The aim was to identify the pressure at which Ge2Sb2Te3SeS (Cm) has a density of 5.828 g/cm³, within 0.060 g/cm³. To this end, PET-MAD-S 1.6 calculations were carried out with UPET 0.3.1. Runs can be performed only at the settings 0, 2, 4 and 8 GPa, and no intermediate values are accessible.

The search was started at 0 GPa, where 5.390 g/cm³ was found. The value obtained so far was too low. Since pressure raises the density, the search moved to 2 GPa, which gave 5.791 g/cm³. This is within the tolerance, and the search was therefore ended.